This experiment determines, with PBE in GPAW 26.7.0, the biaxial strain in the (110) plane at which MnSe (I-4m2) has a maximum zone-centre vibration frequency within 0.6 cm⁻¹ of 223.1 cm⁻¹. Calculations can be carried out at the following settings only: -3.6, -2.4, -1.2 and 0 %.

At 0 % the first result is 216.4 cm⁻¹. Since the result at the extreme setting was already too low, the search continues on the one remaining side with -1.2 %, which gives 218.7 cm⁻¹.

On a linear estimate the target lies at about -3.5 %. Of the settings available, -3.6 % is nearest. It gives 227.8 cm⁻¹. A straight line through the last two runs reaches the target at about -2.4 %. The nearest available setting is -2.4 %, which gives 223.3 cm⁻¹. That lies within the tolerance, and no further runs are needed.